Our goal here is an in-plane stress of 3.37 GPa for GaIn3O6 (R3), within 0.60 GPa. We vary the biaxial strain in the (11-20) plane and calculate each setting with PBEsol in the unnamed plane-wave code. The settings we can actually compute are -2.4, -1.2, +1.2 and +2.4 %, and that is the full list.

We start at -2.4 % and get -6.72 GPa.
Right now we are too low. Here the physics helps: more stretching needs more tensile stress. That points us to +1.2 %, which gives 2.95 GPa.
We now hit 3.37 GPa within the tolerance, which finishes the search after two runs.